## Finding the share of In replaced by Al that gives GaIn5Se6 (single layer) a chosen formation energy

We want the share of In replaced by Al at which GaIn5Se6 (single layer) has a formation energy of −0.6957 eV/atom. A deviation of up to 0.0100 eV/atom is acceptable. The calculations use r2SCAN in VASP. Only the settings 0, 40, 60, 80 and 100 % are open to us.

At 100 %, the first run yields −0.8113 eV/atom.

The first run used an extreme setting. Its value is too low. Only settings on one side remain. The next run uses 80 %. It gives −0.7857 eV/atom.

Fitting a straight line to the last two runs gives about 10 %. So the next run is at 0 %. It gives −0.6576 eV/atom.

Draw a straight line through the last two results. It meets the target near 24 %. We run the nearest setting, 40 %, and get −0.7268 eV/atom.

0 % and 40 % are neighbouring settings. The target of −0.6957 eV/atom lies between their results. Neither result is within the tolerance. The closest run is 40 %, at −0.7268 eV/atom. A straight line between the two results reaches the target at about 22 %.